## The ionisation energy of GaSb (wurtzite) as a function of thickness of a film with (10-10) faces: work so far

For GaSb (wurtzite), the task is to tune the thickness of a film with (10-10) faces until the ionisation energy is 5.37 eV, within 0.03 eV. Each setting is calculated with HSE06 in VASP. Before these calculations, the structures had already been relaxed with r2SCAN. The available settings are 3.7, 7.5, 11.2 and 14.9 Å, and any answer must come from this list.

A first run at 14.9 Å yields 4.80 eV. The first run already used the setting at the end of the range, and its value came out too low. Only settings on one side remain, so the next run used 11.2 Å, which gave 4.85 eV. The last step went the right way but not far enough, so the next run is at 7.5 Å, further on. It gives 4.93 eV. The change went the right way but fell short. Moving on to 3.7 Å gives 5.38 eV. That meets the target of 5.37 eV within the tolerance, which ends the search after four runs.